We want to find the thickness of a film with (100) faces at which VO2 (P4_2/mnm) has a mean nearest-neighbour distance of 1.8278 Å, to within 0.0010 Å, using PBEsol calculations in Quantum ESPRESSO. Calculations are available only at the following settings: 4.5, 6.8, 9.1 and 11.3 Å.

Starting at 6.8 Å, the result is 1.8245 Å. Since the result is too low and one point says nothing about the trend, we add a run at 4.5 Å. It gives 1.7884 Å.

That moved away from the target. The next run is therefore on the other side, at 9.1 Å, and gives 1.8275 Å. That is close enough to the target of 1.8278 Å, and the search stops.